At which biaxial strain in the (111) plane does the strain normal to the plane of Na2MoO4 (spinel) come to 1.20 %, within 0.10 %? This was answered with PBE calculations in SIESTA 5.4.2. Runs were possible only at -1.5, -0.75, +0.75 and +1.5 %.

At −0.75 %, the first run gave 0.61 %.

The last value came out too low. As a crystal that is stretched in a plane usually gets thinner across it, the appropriate side was clear, and −1.5 % produced 1.24 %.

As this lay within the tolerance, the search stopped here, having used two runs.

An interpolation between the runs placed an exact value of 1.20 % at about −1.452 %.